Which of 10 crystals of space group P3m1 that contain phosphorus has a lattice parameter a of 3.8065 Å, within 0.0400 Å, is determined by calculating the lattice parameter a for one candidate at a time with LDA in ABINIT. The mean atomic mass is already known for each candidate and is listed below.

<table>
<tr><th>candidate</th><th>mean atomic mass (u)</th></tr>
<tr><td>AlInP2</td><td>51</td></tr>
<tr><td>AlGa2P3</td><td>43</td></tr>
<tr><td>Ga3AsP2</td><td>58</td></tr>
<tr><td>AlB2PN2</td><td>18</td></tr>
<tr><td>Ga2InAs2P</td><td>73</td></tr>
<tr><td>GaB2PN2</td><td>25</td></tr>
<tr><td>Al3AsP2</td><td>36</td></tr>
<tr><td>In3AsP2</td><td>80</td></tr>
<tr><td>B3AsP2</td><td>28</td></tr>
<tr><td>InB2PN2</td><td>33</td></tr>
</table>

A trend is known from earlier results for crystals of space group P3m1 that contain phosphorus: a higher mean atomic mass mostly goes with a larger lattice parameter a. It is applied here to guide the choice.

For Ga3AsP2, the first candidate, a lattice parameter a of 3.8597 Å is obtained. A lower mean atomic mass is sought because the last value is too high. The candidate AlGa2P3 (43 u) is taken and gives 3.8195 Å. This crystal is therefore the one sought, and the search ends after two runs.